Control of density in VMn4Cr2W (R-3m) by biaxial strain in the (0001) plane

The objective is a density of 9.87 g/cm³ for VMn4Cr2W (R-3m), to within 0.01 g/cm³, by adjusting the biaxial strain in the (0001) plane. Each run is a PET-OMAD-S calculation in UPET 0.3.1. Only the following settings can be evaluated: 0, +0.75, +1.5 and +2.25 %.

An initial run is made at 0 % and gives 10.06 g/cm³.

With the result too high, the next setting is chosen on the side indicated by physics: stretching a crystal usually lowers its density. The run at +0.75 % returns 10.00 g/cm³.

A linear estimate from the last two runs places the target near +2.37 %. The run is therefore made at +2.25 %, the closest available setting, and gives 9.87 g/cm³.

This meets the tolerance, and the search is complete after three runs.